The question is which of 13 crystals that contain iodine has an elastic constant C33 of 17 GPa, within 3 GPa. The elastic constant C33 is calculated with MACE-MPA-0 in MACE, one candidate at a time.

Values of the mean nearest-neighbour distance from earlier calculations are available for all candidates and are given in the table.

| candidate | mean nearest-neighbour distance (Å) |
|---|---|
| Cu2ICl (R-3m) | 2.6964 |
| BaLi4Se2I2 (P4/mmm) | 2.7810 |
| MgScSe2I (I-4m2) | 2.6925 |
| CsNaI2 (P-3m1) | 3.4921 |
| Cs2IBr (P4/mmm) | 3.8881 |
| KTlI2 (P4/mmm) | 3.7393 |
| Ag6IClO2 (P4/mmm) | 2.4559 |
| CsRbICl (P4mm) | 3.4304 |
| Cs3ICl2 (P-6m2) | 3.6014 |
| Cs2AuPI6 (P4/mmm) | 3.0873 |
| CaLi4Se2I2 (P4/mmm) | 2.6808 |
| Y3C2I (P-3m1) | 2.6254 |
| SrLi4Se2I2 (P4/mmm) | 2.7254 |

The choice was guided by earlier results for crystals that contain iodine, in which a larger mean nearest-neighbour distance usually accompanied a lower elastic constant C33.

The initial candidate, SrLi4Se2I2, has a calculated elastic constant C33 of 36 GPa. This is too high, so a crystal with a larger mean nearest-neighbour distance is taken next: Cs2AuPI6, with a mean nearest-neighbour distance of 3.0873 Å. It gives 16 GPa. This crystal is therefore the one that was sought, and the search ended there.